The task is to find which of 10 crystals that contain nickel has a density of 9.0 g/cm³, to within 0.1 g/cm³. Calculations with PBEsol in VASP give the density of one candidate at a time.

For every candidate, the mean atomic mass is available beforehand and appears in the table below.

```
candidate            mean atomic mass (u)
CrNi3 (P-6m2)                       57.02
Ni7IrSi8 (Cm)                       51.73
NiCu2Sn (Pmn2_1)                    76.12
Y3Al3Ni2Pd (P-6)                    63.50
NiPd2RuSi2 (P3m1)                   71.46
Fe4CoNiPt2 (Amm2)                   91.40
Fe3NiP4 (Pm)                        43.77
Ni2P (antifluorite)                 49.45
Ni3Pt2MoSi6 (P4mm)                  69.22
Zn3Ni (P4/mmm)                      63.71
```

Earlier results for crystals that contain nickel show that those with a higher mean atomic mass mostly have a higher density, and this guides the choice of the next candidate.

First in line is NiCu2Sn, with a calculated density of 9.5 g/cm³. Too high, so we pick a crystal with a lower mean atomic mass. The choice is NiPd2RuSi2, at 71.46 u, which gives 9.2 g/cm³. A linear estimate calls for a mean atomic mass of about 68.35 u. The nearest candidate still untried is Ni3Pt2MoSi6, at 69.22 u, and its result is 8.9 g/cm³. This crystal is the one the search looks for, so the search ends.